## Crystals of space group P4/mmm screened by mean nearest-neighbour distance

We have 13 crystals of space group P4/mmm to choose from. We want one with a mean nearest-neighbour distance of 3.4326 Å, give or take 0.0200 Å. Each candidate is calculated in turn with PET-OMat-S in UPET.

Here is the mean atomic mass of each candidate. These values are already known.

```
candidate	mean atomic mass (u)
FeCo2Pd	70.03
Ba3HfSn2O9	64.79
Ba2RuSnO6	59.04
MgHf2IN3	78.60
Cu3Os	95.22
ReMoO6	47.27
YPbBi2	178.52
CoNi9Pt2	81.44
RhIr	147.56
YCd4BiO4	81.15
Co2Pd2N	68.94
ScZrN2	41.05
Zr2Fe4SnC	67.07
```

Earlier results for crystals of space group P4/mmm show that those with a higher mean atomic mass mostly have a larger mean nearest-neighbour distance. We use this to guide the choice.

First candidate: ReMoO6. Its mean nearest-neighbour distance is 1.8923 Å. We are below the target. So we look for a higher mean atomic mass. YPbBi2, at 178.52 u, gives 3.4256 Å. That is close enough to 3.4326 Å. This crystal is the one we wanted.